## Picking a crystal with a set work function from films that contain magnesium

Here the task is to pick, out of 14 films that contain magnesium, one whose work function is 3.84 eV, within 0.06 eV. Each candidate is run separately with PBEsol in VASP 6.6.1.

Earlier calculations give the mean nearest-neighbour distance of every candidate, listed below.

```
candidate         crystal structure                     film  mean nearest-neighbour distance (Å)
MgZn3O4(010)                   Amm2                    3.9 Å                               1.9049
Mg2Sc3B10(11-20)                  –   8 Å, Mg at the surface                               1.9413
MgAg3(100)                   I4/mmm                    4.1 Å                               2.8178
MgZrInRu(110)                  P4mm                    4.6 Å                               2.6766
LuYMgAl(110)                  F-43m                    5.1 Å                               3.0219
MgAl2Cu(001)                   Cmcm                    7.0 Å                               2.4804
Ca2MgZnPd(100)                 Imm2                    8.7 Å                               2.7065
MgRh(110)                 CsCl type                    8.7 Å                               2.6428
MgZnO2(010)                    Cmmm                    3.9 Å                               1.9099
Mg3Ni2O5(001)                     –  10 Å, Ni at the surface                               2.0646
MgAl(001)                      P2/m                   15.1 Å                               2.8750
MgGaNi2(110)                Heusler                    8.3 Å                               2.4862
MgCdO2(10-10)                  R-3m                    4.5 Å                               2.0071
BaMgSi(100)                  P4/nmm                    9.2 Å                               2.9011
```

To pick the next candidate, it helps that earlier results for films that contain magnesium show the work function mostly falling as the mean nearest-neighbour distance rises: a larger mean nearest-neighbour distance tends to mean a smaller work function.

First up is Mg3Ni2O5(001), which gives 4.64 eV. That is too high, so a crystal with a larger mean nearest-neighbour distance comes next: MgRh(110), whose mean nearest-neighbour distance is 2.6428 Å. It gives 4.31 eV. With the last result too high, BaMgSi(100) follows (mean nearest-neighbour distance 2.9011 Å, which is larger), and it gives 2.55 eV. A straight line through the last two results puts the target at a mean nearest-neighbour distance of about 2.7118 Å. Of those left, Ca2MgZnPd(100) comes nearest (2.7065 Å), and it gives 3.28 eV. With the last result too low, MgZrInRu(110) follows (mean nearest-neighbour distance 2.6766 Å, which is smaller), and it gives 4.15 eV. Unfortunately the search came up empty. What I have so far, combined with the rule used to pick candidates, says the wanted mean nearest-neighbour distance lies between 2.6766 Å and 2.7065 Å. None of the untried candidates falls in that range. Closest was MgZrInRu(110), at 4.15 eV.